## Searching crystals of space group P3m1 for a given maximum zone-centre phonon frequency without LO shift

Which of 9 crystals of space group P3m1 has a maximum zone-centre phonon frequency without LO shift of 366.15 cm⁻¹, within 20.00 cm⁻¹? This is answered by calculating the maximum zone-centre phonon frequency without LO shift of one candidate at a time, with PBEsol in VASP 6.6.1. For each candidate, the mean nearest-neighbour distance is already known from previous calculations. These values are listed below.

| candidate | mean nearest-neighbour distance (Å) |
|---|---|
| MgHgS2 | 2.479 |
| Zn2CdTe2Se | 2.572 |
| Si2SnC3 | 1.916 |
| AgPd2Sn2 | 2.693 |
| CaZn3S4 | 2.357 |
| HgPb2TeS2 | 2.735 |
| MnSiSb2 | 2.593 |
| Cd3HgTe2Se2 | 2.690 |
| MgZn3O4 | 1.973 |

Within crystals of space group P3m1, previous results show an opposite trend between the two properties: as the mean nearest-neighbour distance increases, the maximum zone-centre phonon frequency without LO shift mostly decreases. The next candidate is chosen with this in mind.

For the first candidate, Zn2CdTe2Se, the calculation gives 215.37 cm⁻¹. To bring the result up, the search picks a crystal with a smaller mean nearest-neighbour distance: CaZn3S4 (2.357 Å). It gives 374.13 cm⁻¹. With this result the search is complete. It took two runs in total.